Search over the pressure for a desired volume per atom of Th5Sb3 (P6_3/mcm)

Which pressure gives Th5Sb3 (P6_3/mcm) a volume per atom of 29.436 Å³, within 0.200 Å³? To find out, we ran PET-MAD-S 1.6 calculations in UPET at several settings. Only the settings 0, 2, 4 and 8 GPa were available for the runs.

The initial setting is 0 GPa, and it gives 30.308 Å³. Because pressure lowers the volume per atom, a result that is too high tells us which side of the range to try next. We therefore choose 4 GPa and obtain 28.585 Å³. Drawing a straight line through the two most recent points gives roughly 2.0 GPa for the target. The closest setting we can use is 2 GPa, and it yields 29.493 Å³. The search is therefore complete after three runs.